# Search among crystals that contain indium for a target band gap

Goal: find which of 8 crystals that contain indium has a band gap of 1.9 eV, within 0.1 eV. Candidates are calculated one at a time with r2SCAN in GPAW 26.7.0. The structures used here had been relaxed with PBE.

The mean atomic mass of each candidate is already known:

| candidate | structure | mean atomic mass (u) |
|---|---|---|
| Al2InAs3 | Cmc2_1 | 65.6 |
| AlInS3 | R32 | 47.6 |
| Al2In3P5 | Imm2 | 55.3 |
| ZnInNiSb | P3m1 | 90.2 |
| AlGaInBN4 | Pm | 34.8 |
| In2Cu2Te2SeS | P1 | 90.4 |
| Cs2InBiBr6 | Fm-3m | 106.9 |
| AlInP2 | R3m | 50.9 |

Among crystals that contain indium, a higher mean atomic mass has mostly gone with a smaller band gap in earlier results, and the choice follows this.

Starting with Al2In3P5, we obtain a band gap of 1.6 eV. The value falls short, so we choose a lower mean atomic mass. AlInS3, with 47.6 u, gives 1.9 eV. With the target, 1.9 eV, met, this is the crystal sought. The search ends after two runs.